For Na2Cd3Te4 (P-43m), the pressure that gives a density of 4.902 g/cm³, within 0.010 g/cm³, is sought with PBEsol calculations in Quantum ESPRESSO. Runs can be made at 0, 0.5, 1 and 1.5 GPa and at no other settings.

The first run, at 1 GPa, gives 5.061 g/cm³.

So far the result is too high, and pressure raises the density. The search therefore moves to 0 GPa: 4.903 g/cm³. That is close enough to 4.902 g/cm³, within tolerance, so no further run is made.